# Target density of NbBiSe4 (P-6m2): scan in biaxial strain in the (0001) plane

Target: density of NbBiSe4 (P-6m2) equal to 7.24 g/cm³ (tolerance 0.02 g/cm³). Varied: biaxial strain in the (0001) plane. Method: PBE+D3(BJ), GPAW 26.7.0. Calculations are available only at -3.6, -2.4, -1.2 and 0 %.

A first calculation at −3.6 % gives 7.50 g/cm³.

Value so far: too high. Physically, stretching a crystal usually lowers its density. The search therefore moves to −1.2 %, with the result 7.24 g/cm³. The result matches 7.24 g/cm³ within the tolerance. The search ends after two runs.